Which of 10 crystals that contain aluminium has an effective electron mass of 0.120 mₑ, within 0.020 mₑ? We calculate the effective electron mass for one candidate at a time with PBE in the unnamed code.

Earlier calculations provide the band gap for all candidates, as listed here.

| candidate | structure | band gap (eV) |
|---|---|---|
| Al3In2BN6 | Cm | 1.589 |
| AlInO3 | R3m | 2.050 |
| ScAl2InCd2O8 | Pm | 1.571 |
| La2YAl3O9 | P-3m1 | 3.237 |
| Al2Ga2InP5 | Imm2 | 1.493 |
| KAlF4 | I-4m2 | 6.429 |
| LuAlO3 | R32 | 4.064 |
| YScAl2O6 | P4/mmm | 1.793 |
| ScAl3O6 | R3 | 5.135 |
| Al6Sb3As2P | Cm | 0.383 |

In earlier results for crystals that contain aluminium, the band gap and the effective electron mass mostly rise together. A larger band gap points to a larger effective electron mass. This guides the search.

First candidate: La2YAl3O9. Result: 0.547 mₑ. Too high. We pick a candidate with a smaller band gap, AlInO3 (2.050 eV). The result is 0.257 mₑ. A linear estimate from the last two results gives a band gap of about 1.489 eV. The closest remaining candidate is Al2Ga2InP5, at 1.493 eV. The result is 0.181 mₑ. The result is above the target. Next is Al6Sb3As2P, whose band gap is smaller, at 0.383 eV. It gives 0.106 mₑ. This crystal is the match. The search took four runs.